Screening crystals with the rock-salt structure for a target value of the volume per atom

Among 12 crystals with the rock-salt structure, one is sought whose volume per atom equals 20.55 Å³ within 0.60 Å³. The candidates are calculated one after the other with LDA in VASP. The following table gives the mean atomic mass of all candidates, as known beforehand.

| candidate | mean atomic mass (u) |
|---|---|
| YAs | 81.91 |
| BAs | 42.87 |
| BaO | 76.66 |
| FeAs | 65.38 |
| GaSb | 95.74 |
| LaSe | 108.94 |
| YTl | 146.64 |
| YS | 60.48 |
| AgCl | 71.66 |
| NbN | 53.46 |
| CdSe | 95.69 |
| BiSe | 143.98 |

Since earlier results for crystals with the rock-salt structure show that a higher mean atomic mass mostly accompanies a larger volume per atom, this relation serves as a guide in choosing among the candidates.

1. The first crystal calculated is NbN, with a result of 10.33 Å³.
2. The value is too low. Taking LaSe next, whose mean atomic mass is 108.94 u and thus higher, gives 26.72 Å³.
3. The last two results, joined by a straight line, point to a mean atomic mass of about 88.05 u. The nearest candidate left is YAs (81.91 u), which gives 23.17 Å³.
4. The last two results suggest, by a linear estimate, a mean atomic mass of about 61.96 u. YS is closest among those left, at 60.48 u. It yields 19.88 Å³.
5. A straight line through the last two results puts the target at a mean atomic mass of about 64.84 u. Of the crystals left, FeAs comes nearest, with 65.38 u. It gives 13.21 Å³.
6. The result for FeAs moved away from the target, contrary to the rule of thumb. The mean atomic mass is therefore not all that determines the result. The search continues. As the value falls short of the target, the next candidate should have a higher mean atomic mass. This is BaO, at 76.66 u, which gives 20.56 Å³.

This lies within the tolerance, and the crystal is accordingly the one sought.